## Finding the pressure that gives Co (Fd-3m) a target volume per atom

The volume per atom of Co (Fd-3m) should come to 11.08 Å³, within 0.02 Å³. Runs with PBEsol in the unnamed code search for the pressure that gives it. The only available settings are -2, -1, 0, 0.3, 0.7, 1.5, 3, 5, 7.5 and 10 GPa.

The first run, at 0 GPa, gives 10.97 Å³.
The current result is too low. This points to -1 GPa, because pressure lowers the volume per atom, and the run at -1 GPa gives 11.02 Å³.
From the last two runs, a straight line points to about -2.20 GPa. Running at the nearest setting, -2 GPa, gives 11.07 Å³.
That is close enough to the target of 11.08 Å³, and the search stops after three runs.